In this example we search 10 crystals that contain magnesium for a volume per atom of 11.5 Å³, allowing 0.4 Å³, and we calculate the volume per atom of one candidate at a time with MACE-MPA-0 in MACE.

The table below lists the mean atomic mass of every candidate, which is known in advance.

```
candidate           mean atomic mass (u)
SrLi2MgAsPO8 (P3)                     26
Mg2Cd2AgAu (P-6m2)                    96
MgSnO2 (Pm)                           44
MgTiO3 (Cm)                           24
Mg2Zn2CdS5 (Imm2)                     45
MgSnO2 (P-4m2)                        44
Mg2SeSO2 (R3m)                        32
MgWO4 (P2/c)                          45
MgZnCd2O4 (P1)                        47
Mg2Hg4SeS5 (P3m1)                     91
```

Our choice is guided by earlier results for crystals that contain magnesium, in which a higher mean atomic mass mostly went along with a larger volume per atom.

Our first choice is MgZnCd2O4, for which we obtain 14.5 Å³. Since the result is too high, Mg2SeSO2 comes next. Its mean atomic mass of 32 u is lower. The calculation gives 15.1 Å³. The result for Mg2SeSO2 moved away from the target, against the rule of thumb, so the mean atomic mass is evidently not all that counts. We nevertheless continue the search. As the last result is too high, we pick MgTiO3, whose mean atomic mass of 24 u is lower, and find 10.2 Å³. If we draw a straight line through the last two results, the target falls at a mean atomic mass of roughly 26 u. The closest remaining candidate is SrLi2MgAsPO8, at 26 u, which yields 11.6 Å³. The result lies close enough to the target of 11.5 Å³, and this crystal is therefore the one sought.